## Screening crystals that contain oxygen for a target volume per atom

I am looking for a crystal among 13 crystals that contain oxygen whose volume per atom is 15.029 Å³, give or take 0.200 Å³. Each candidate is calculated separately with r2SCAN+rVV10 in the unnamed plane-wave code. The table below gives the known mean atomic mass of each candidate.

| candidate | structure | mean atomic mass (u) |
|---|---|---|
| BeO | P4_2/mnm | 13 |
| BaTiO3 | cubic perovskite | 47 |
| Y2HfSiO7 | Cm | 45 |
| Cd4Bi2O | I4/mmm | 126 |
| In2Ag3BiO6 | C2/m | 72 |
| MgZnSn2O6 | R3 | 42 |
| CsKNb2O6 | P4/mmm | 45 |
| Ba4SrZr5O15 | Cmmm | 53 |
| TiZn2SnO6 | R3 | 39 |
| Ba2YNbO6 | Fm-3m | 55 |
| ScAlCu2O4 | P-3m1 | 33 |
| PtSeO | P3m1 | 97 |
| TiV2WO10 | Pmn2_1 | 35 |

Earlier results for crystals that contain oxygen show that those with a higher mean atomic mass mostly have a larger volume per atom. I used this to guide the choice.

Starting with ScAlCu2O4, I obtain a volume per atom of 11.211 Å³. Below the target, so next comes In2Ag3BiO6, whose mean atomic mass is higher at 72 u. It gives 15.643 Å³. Linear estimate from the last two results: a mean atomic mass of about 67 u. Nearest remaining candidate: Ba2YNbO6, with 55 u. Result: 15.001 Å³. That matches the target of 15.029 Å³, and the search ends after three runs.